**Finding the biaxial strain in the (001) plane at which LiBO2 (I-42d) reaches a target elastic constant C33**

At what biaxial strain in the (001) plane does LiBO2 (I-42d) reach an elastic constant C33 of 234.46 GPa, within 1.00 GPa? Calculations with PBEsol in Quantum ESPRESSO can answer that, as follows. Of all the settings one might want, only -0.75, 0, +0.75 and +1.5 % can actually be computed.

The first calculation is at 0 % and yields 226.59 GPa. This is too low. One run does not show which direction to move in, so the second run is at +1.5 %, giving 212.45 GPa. The linear estimate from the last two runs is about -0.83 %. The nearest setting I can use is -0.75 %, and it gives 234.90 GPa. That counts as a match for the target, and the search is finished after three runs.